At which strain along [100] under uniaxial stress does the transverse strain of TaMoAs3 (C2/m) reach 0.17 %, within 0.03 %? We answer this with calculations using PBE in VASP 6.6.1. Only a fixed set of settings is available. These are -1, -0.5, +0.5 and +1 %.

The first setting tried is +0.5 %. It yields -0.15 %.

So far the result is too low. Since a crystal that is stretched in one direction usually shrinks across it, we move to -0.5 %. The result is 0.15 %.

This result matches 0.17 % within the tolerance. So the search is complete.